Which of 11 crystals that contain nickel has a maximum zone-centre phonon frequency without LO shift of 486 cm⁻¹, within 10 cm⁻¹? To find out, I calculated the maximum zone-centre phonon frequency without LO shift for one candidate at a time. I used PET-OMat-S in UPET.

The mean atomic mass does not need to be calculated. The table lists it for every candidate.

```
candidate	mean atomic mass (u)
FeNiGe2 (Pmc2_1)	64.95
Co3Ni3W2 (Pmmm)	90.07
AlGaNi4Re2 (C2/m)	87.99
Ni3Rh5 (Cmm2)	86.33
CoNiAsP (Pmm2)	55.88
MnCo2NiB2 (Cm)	42.19
Ni2CuAuSn2 (P-3m1)	102.55
Ni2CuAg (Amm2)	72.20
AlNi (R-3m)	42.84
Ta4Co4NiRu (P4/mmm)	111.93
Co3Ni3RuGe (R3)	65.82
```

The choice of candidate follows earlier results. For crystals that contain nickel, the maximum zone-centre phonon frequency without LO shift mostly falls as the mean atomic mass rises.

I started with Ni2CuAuSn2. The calculation gives 188 cm⁻¹. The last result is below the target. So I looked for a lower mean atomic mass. AlNi has a mean atomic mass of 42.84 u and gives 338 cm⁻¹. Since the value is too low, the search moves to a lower mean atomic mass. The next candidate is MnCo2NiB2, with 42.19 u. It gives 531 cm⁻¹. After three runs, no matching crystal was found. The search rule and the earlier results set the expected mean atomic mass between 42.19 u and 42.84 u. However, no untried candidate has a mean atomic mass in this interval. The nearest result belongs to MnCo2NiB2, with a value of 531 cm⁻¹.